The minimum direct gap of YSc2In2N5 (R3m) is to reach 1.502 eV, within 0.010 eV, by choice of the biaxial strain in the (0001) plane. Runs use LDA in CP2K 2026.2. The crystal structures had been relaxed with PBEsol before these calculations. The available settings are limited to -1, 0, +1 and +2 %.

The first run, at 0 %, gives 1.616 eV. Too high. With one run the direction is unknown, so a second run is made at +2 %: 1.808 eV.

By a straight line through the last two runs, the target lies near -1.2 %. At -1 %, the nearest available setting, the result is 1.509 eV. The result is within the tolerance, and the search stops.